## Tuning the lattice parameter a of AlPt (P2_13) by share of Pt replaced by Mn

The question here is which share of Pt replaced by Mn gives AlPt (P2_13) a lattice parameter a of 4.884 Å, within 0.001 Å, and we settled it with r2SCAN calculations in the unnamed code. Calculations are available only at 0, 3.12, 6.25 and 12.5 %, so the answer is limited to these settings.

The search began at 12.5 %, where the value is 4.898 Å.

With the first run at an extreme setting giving too high a value, there was only one way to go, and 3.12 % was run next, giving 4.883 Å.

This lies within the tolerance around the target of 4.884 Å, so the search ends after two runs.